## Finding the biaxial strain in the (100) plane at which Al2GaN3 (I4/mmm) reaches a target bulk modulus

The bulk modulus of Al2GaN3 (I4/mmm) should come to 267.47 GPa, within 2.00 GPa. Calculations in Quantum ESPRESSO 7.5 with PBEsol show at which biaxial strain in the (100) plane this happens. Runs are possible only at -2.25, -1.5, -0.75 and 0 %.

Starting at -2.25 %, the calculation returns 294.39 GPa.

The first run uses the setting at one end of the range and gives a value that is too high. Only settings on one side remain, so -0.75 % comes next. It gives 267.05 GPa.

The value falls within the tolerance. No further run is needed.

By interpolation between the runs, exactly 267.47 GPa would lie near -0.773 %.